We are looking among 10 crystals of space group P-4m2 for one with a density of 7.819 g/cm³, to within 0.050 g/cm³. Each candidate is calculated separately with Stillinger-Weber in LAMMPS.

Each candidate's mean atomic mass is known in advance and given below.

```
candidate,mean atomic mass (u)
Hg6SeS5,120.2
ZnCd2HgS4,77.4
Zn4TeSeS2,66.5
ZnCdSe2,83.9
Cd4Se3S,89.8
Cd4TeSeS2,90.0
Zn6Te5Se,92.4
ZnCd2HgSe4,100.8
Zn2TeS,72.6
Cd2TeSe,107.8
```

For crystals of space group P-4m2, earlier results show a density that is mostly higher where the mean atomic mass is higher. We let this guide which candidate to try. We begin with Cd4TeSeS2 and obtain 5.412 g/cm³. To bring the value up we choose a higher mean atomic mass: Hg6SeS5 has 120.2 u and gives 7.798 g/cm³. The result lies within the tolerance, so this crystal is the one we wanted.